I searched for the biaxial strain in the (0001) plane that gives BN (P6_3/mmc) a minimum direct gap of 4.64 eV, accepting a deviation of 0.02 eV. All runs used HSE06@PBE with GPAW. Structural relaxation was carried out separately, with rev-vdW-DF2, prior to these calculations. It should be said that the calculations are restricted to -2, -1, 0, +1 and +2 %.

At 0 %, the calculation gives 4.80 eV. The value is above the target. Since one point does not indicate the direction, I tried +2 % next, which gave 4.65 eV. This lies within the tolerance, so the search ends here.